We look for the strain along [110] under uniaxial stress that gives AlSb (zinc blende) a transverse strain of 0.213 %, within 0.040 %, using PBE calculations in VASP 6.6.1. The available runs cover -1.6, -0.8, +0.8 and +1.6 % and nothing in between.

At -1.6 %, the first calculation yields 0.389 %. The value so far is too high. Since a crystal that is stretched in one direction usually shrinks across it, the next setting to try is +0.8 %, which gives -0.197 %. A linear estimate based on the last two runs lands at about -0.88 %, so the next run uses -0.8 %, the nearest available setting. It gives 0.195 %. This lies close enough to the target to end the search.